In search of the right thickness of a film with (11-20) faces: the mean nearest-neighbour distance of RbSbF6 (R-3)

My question here is simple: what thickness of a film with (11-20) faces brings the mean nearest-neighbour distance of RbSbF6 (R-3) to 2.0001 Å, give or take 0.0010 Å? To find out, I ran r2SCAN+D3(BJ)-ATM calculations in the unnamed code. Only the following settings could be computed: 3.9, 7.7, 11.6 and 15.5 Å.

I started at 7.7 Å and got 2.0047 Å. The value is above the target. With only one point I cannot yet tell the direction, so my second run is at 11.6 Å, giving 2.0198 Å. That step went the wrong way, so I tried 3.9 Å, on the other side. It gives 2.0000 Å. Since this is within the tolerance, there was no need for another run.